Among 11 films with (100) faces that contain germanium, I looked for one with an ionisation energy of 4.618 eV, within 0.080 eV, calculating one at a time with PBEsol in VASP 6.6.1. From calculations done before, the band gap of each candidate is as follows:

| candidate | crystal structure | film | band gap (eV) |
|---|---|---|---|
| ZnGeN2(100) | Pna2_1 | 5.5 Å | 1.603 |
| Li2GePbS4(100) | I-42m | 6.5 Å | 2.091 |
| SiGe(100) | Pmma | 7.9 Å, H-capped | 1.185 |
| ZnTl2GeSe4(100) | I-42m | 11.9 Å | 0.591 |
| Si3Ge2C(100) | Imm2 | 3.6 Å | 0.786 |
| SiGe4(100) | C2/m | 17.2 Å, H-capped | 0.627 |
| SiGe2Sn(100) | Pmn2_1 | 10.3 Å, H-capped | 0.861 |
| Si3GeC2(100) | Imm2 | 6.4 Å | 0.340 |
| Si4GeC(100) | Imm2 | 3.6 Å | 0.204 |
| Zn2GeSn2O8(100) | C2/m | 15.6 Å | 1.794 |
| Si3Ge(100) | C2/m | 12.7 Å, H-capped | 0.751 |

Earlier results for films with (100) faces that contain germanium show that those with a larger band gap mostly have a higher ionisation energy as well, so I used that to guide the choice.

I started with SiGe4(100), which gave 4.392 eV. To bring the value up, I chose Si3Ge2C(100), with a larger band gap of 0.786 eV, and it gave 5.048 eV. A straight line through the last two results puts the target at a band gap of about 0.682 eV. Of the candidates left, Si3Ge(100) comes nearest (0.751 eV), and it gave 4.638 eV. That matches the target of 4.618 eV, so the search among the crystals ended here after three runs.